Our aim was to find a candidate among 11 crystals that contain silicon with a volume per atom within 0.20 Å³ of 14.57 Å³. The calculations were done one crystal at a time in SIESTA with PBE. We already have the mean atomic mass for all candidates. It is given in the following table.

| candidate | structure | mean atomic mass (u) |
|---|---|---|
| Hf2TiWSi8 | C222 | 67.8 |
| SrSi2Sn2 | P-3m1 | 76.2 |
| TiSi2C3 | P3m1 | 23.3 |
| TiSi2 | Cmcm | 34.7 |
| TiFePdSi2 | I-4m2 | 53.3 |
| Pd4Si3Ge | P2_1/m | 72.8 |
| SiGeO4 | Cmmm | 27.5 |
| LaIr3Si2 | P6/mmm | 128.6 |
| NiPtIr2Si4 | Pm | 93.8 |
| Zr3MoSi4 | Pm | 60.2 |
| Zr4Ti2NbMoSi8 | Cm | 54.6 |

Previous results for crystals that contain silicon suggest that the mean atomic mass and the volume per atom tend to rise together: a higher mean atomic mass mostly means a larger volume per atom. We let this guide our choice. For Zr4Ti2NbMoSi8, our first candidate, we get a volume per atom of 16.42 Å³. The value is above the target, so we picked TiSi2, which has a lower mean atomic mass (34.7 u). Its result is 14.45 Å³. Since this is within the tolerance of the target, we can stop here.